### Protocol: setting the lattice parameter a of TiWO5 (Pm) through the pressure

At which pressure does the lattice parameter a of TiWO5 (Pm) reach 6.1318 Å, within 0.0050 Å? This is answered by calculations with MACE-MPA-0 in MACE. The possible settings for a run are limited to 0, 2.5, 5 and 7.5 GPa, so the answer has to be found among these values.

Run 1 is made at 5 GPa. It gives 6.1466 Å. The present result is too high, and pressure usually shortens the lattice parameters. This points to 7.5 GPa as the next setting. There the value comes out at 6.1230 Å. No available setting meets the target. The neighbouring settings 5 GPa and 7.5 GPa give results on either side of 6.1318 Å, yet both fall outside the tolerance. Of the two, 7.5 GPa comes closest at 6.1230 Å, and linear interpolation places the target at about 6.6 GPa.